Among 13 films that contain sodium, I looked for one with an ionisation energy of 8.8 eV, within 0.2 eV. I calculated the ionisation energy with HSE06@PBE in GPAW, one candidate at a time. I took the crystal structures as relaxed with LDA and did not relax them again.

Each candidate's band gap is known from earlier calculations and is given in the following table.

| candidate | crystal structure | film | band gap (eV) |
|---|---|---|---|
| RbKNa2H4(110) | – | 10 Å, Rb at the surface | 3.2 |
| KNa2TlH4(110) | – | 10 Å, Tl at the surface | 2.2 |
| NaYAsBr(11-20) | R3m | 8.2 Å | 2.4 |
| Na2S(110) | antifluorite | 20.3 Å | 3.4 |
| Na2BrCl(11-20) | R-3m | 4.0 Å | 5.3 |
| NaSnP(11-20) | P6_3mc | 3.8 Å | 1.2 |
| KNa2AgH4(110) | – | 10 Å, Ag at the surface | 2.2 |
| NaCNO(11-20) | R3m | 3.5 Å | 6.2 |
| NaAg2SbS4(100) | I-42m | 12.1 Å | 2.0 |
| Na4Br2O(001) | I4/mmm | 14.5 Å | 3.8 |
| Na2SO4(010) | Fddd | 11.9 Å | 6.4 |
| NaF(001) | rock salt | 11.3 Å | 7.9 |
| KNaH2(110) | – | 10 Å, K at the surface | 3.8 |

The choice of candidates follows earlier results for films that contain sodium: there, those whose band gap is larger mostly have an ionisation energy that is higher as well.

For the first candidate, NaAg2SbS4(100), I obtained 6.2 eV.

The result was below the target, so the next run was Na2BrCl(11-20), with its larger band gap of 5.3 eV. It gave 7.1 eV.

Too low. I picked NaF(001) next, with a larger band gap of 7.9 eV, and obtained 8.7 eV.

That is the crystal I was looking for: NaF(001), with 8.7 eV, found in three runs.